Problem: which of 12 crystals that contain aluminium has an elastic constant C44 of 112 GPa, within 4 GPa? The elastic constant C44 is calculated with SevenNet-0 in SevenNet, one candidate at a time. Earlier calculations give the following values of formation energy for the candidates.

| candidate | formation energy (eV/atom) |
|---|---|
| MgZrAl2O6 (P4/mmm) | -2.6601 |
| LaScAl2O6 (P-3m1) | -3.1500 |
| TaMnAlCo (F-43m) | -0.4323 |
| AlInHg (half-Heusler) | 0.1448 |
| LaTiAl2O6 (P-3m1) | -2.9316 |
| Nb2Al5Cu2Rh5 (P4mm) | -0.6997 |
| Al2CuPSe2 (I-4m2) | -0.6376 |
| ZnAlGaSe4 (I-4) | -0.7493 |
| Th2Al (I4/mcm) | -0.2389 |
| AlGa2InSb4 (R3m) | -0.1373 |
| LaAl3Hg (I4mm) | -0.4121 |
| Al3NiPtRh (P3m1) | -0.9159 |

Among crystals that contain aluminium, a higher formation energy has mostly gone with a lower elastic constant C44 in earlier results, so the search uses this as a guide.

Starting with TaMnAlCo, the result is 75 GPa. That is too low, so a crystal with a lower formation energy comes next: ZnAlGaSe4, with a formation energy of -0.7493 eV/atom. It gives 28 GPa. Contrary to expectation, the value for ZnAlGaSe4 lies further from the target. Clearly more than formation energy matters, so the search goes on. Since the value is too low, the search moves to a lower formation energy. The choice is LaScAl2O6 (-3.1500 eV/atom), which gives 114 GPa. Match found. The search is complete after three runs.